### Choosing among crystals that contain arsenic by band gap

Exercise: which of 9 crystals that contain arsenic has a band gap of 1.23 eV, within 0.01 eV? The band gap is calculated with evGW@r2SCAN in VASP, one candidate at a time. The structures used here come from an earlier relaxation with PBEsol. We start from the mean atomic mass, which is known for all candidates:

| candidate | mean atomic mass (u) |
|---|---|
| B3AsP2 (Pmm2) | 28.2 |
| AlGaAsP (Pmm2) | 50.7 |
| Al3In2As4P (Imm2) | 64.1 |
| ZnSiAsP (I2_12_12_1) | 49.8 |
| ZnSiAs2 (I-42d) | 60.8 |
| Zn2Si2AsP3 (C2) | 44.3 |
| MgGeAs2 (I-42d) | 61.7 |
| Zn2Si2As3P (C2) | 55.3 |
| ZnGeAs2 (I-42d) | 72.0 |

Earlier results for crystals that contain arsenic show that those with a higher mean atomic mass mostly have a smaller band gap. We use this to choose the next candidate.

The first candidate is Zn2Si2As3P. Its band gap comes out as 1.79 eV.

The value exceeds the target. Next is ZnGeAs2, with a higher mean atomic mass, namely 72.0 u. The calculation gives 1.22 eV.

This crystal is the one we were looking for.